The task is to find, among 10 crystals of four elements, one with a formation energy of −3.013 eV/atom, give or take 0.090 eV/atom. Each candidate is calculated in turn with PBEsol in VASP. Previous work has computed the mean nearest-neighbour distance for each candidate. The table collects these values.

```
candidate   structure  mean nearest-neighbour distance (Å)
Ti2VMo2N5        I4mm                                2.077
MnCoW2O8           P2                                1.894
BaCaCr2O6      P4/mmm                                2.041
HfNbV2O8           P2                                1.949
Hf2TlSbO6        Amm2                                2.093
Zr2HfTiSi4         Pm                                2.553
CaMg2PN        P4/mmm                                2.312
SrCa2P2O8        R-3m                                1.740
Ni2PdIrSi4         Pm                                2.339
Zn2SiGeSb4        I-4                                2.608
```

In earlier results for crystals of four elements, those with a larger mean nearest-neighbour distance mostly had a higher formation energy. This rule shapes which candidate comes next.

We start with HfNbV2O8. The calculation gives −2.780 eV/atom.

That is too high, so the next candidate should have a smaller mean nearest-neighbour distance. The choice is MnCoW2O8, whose mean nearest-neighbour distance is 1.894 Å. It gives −1.861 eV/atom.

The result for MnCoW2O8 moved away from the target, against the rule of thumb. So the mean nearest-neighbour distance is not all that counts. The search goes on. Since the value is too high, the search moves to a smaller mean nearest-neighbour distance. The next candidate is SrCa2P2O8, with 1.740 Å. It gives −2.983 eV/atom.

It lies within the tolerance, so this is the crystal that was sought. The search took three runs.